**Target band gap of Ge3SnTeSe3 (Pm): scan in biaxial strain in the (001) plane**

Target: band gap of Ge3SnTeSe3 (Pm) equal to 0.635 eV (tolerance 0.010 eV). Varied: biaxial strain in the (001) plane. Method: rev-vdW-DF2, CP2K 2026.2. No runs are provided outside the set -1.2, 0, +1.2 and +2.4 %.

The first run, at 0 %, gives 0.552 eV. The value is below the target, and the direction of change is not yet known. A second run at −1.2 % gives 0.423 eV. A straight line through the last two runs reaches the target at about +0.8 %. The nearest available setting is +1.2 %, which gives 0.595 eV. The change was in the right direction but short of the target. At +2.4 %, the result is 0.642 eV. The result matches 0.635 eV within the tolerance. The search ends after four runs.